Target: a band gap of 3.115 eV for Li2O (antifluorite), within 0.003 eV. The thickness of a film with (311) faces is varied, and each run is calculated with r2SCAN in the unnamed plane-wave code. Results can be obtained for 5.5, 9.7, 13.8 and 18 Å, but not for intermediate or other settings.

At 9.7 Å, the first run yields 3.039 eV.

The value is too low. With a single run the direction is unclear, so a second run is made at 13.8 Å. It gives 3.113 eV.

The result meets the target of 3.115 eV within tolerance, so the search stops here, after two runs.